Among 11 crystals of space group P4/nmm that contain arsenic, we seek one whose elastic constant C11 is 78 GPa, to within 7 GPa. Runs in Quantum ESPRESSO with PBEsol give the elastic constant C11 candidate by candidate.

Earlier calculations give the mean nearest-neighbour distance of each candidate:

| candidate | mean nearest-neighbour distance (Å) |
|---|---|
| KMgAs | 2.95 |
| CaZnAsF | 2.44 |
| MoSiAs | 2.55 |
| TaSiAs | 2.60 |
| SrZnAsF | 2.51 |
| NaZnAs | 2.73 |
| BaZnAsF | 2.59 |
| TiVAs | 2.54 |
| WSiAs | 2.56 |
| YCuAs2 | 2.65 |
| NaMgAs | 2.78 |

Among crystals of space group P4/nmm that contain arsenic, earlier results show that a larger mean nearest-neighbour distance mostly goes with a lower elastic constant C11. This guides the choice. The candidate YCuAs2 goes first and gives 188 GPa. The value is too high. Next comes NaMgAs, with a larger mean nearest-neighbour distance of 2.78 Å, and it gives 78 GPa. The result matches the target of 78 GPa within the tolerance. This is the crystal the search looks for.